For ZrTiO4 (R-3m), the pressure was sought at which the calculated lattice parameter c equals 17.03 Å within 0.01 Å. All runs used rigid-ion Morse in LAMMPS 22 Jul 2025. Runs are restricted to 0, 3, 6 and 9 GPa.

The search begins at 0 GPa, where the result is 17.14 Å. The value obtained so far is too high. Since pressure usually shortens the lattice parameters, the next run uses 3 GPa, which gives 17.09 Å. A straight line through the last two runs reaches the target at about 6.6 GPa. The nearest available setting is 6 GPa, which gives 17.03 Å. Since this is within the tolerance, no further runs are needed, and the search is complete after three runs.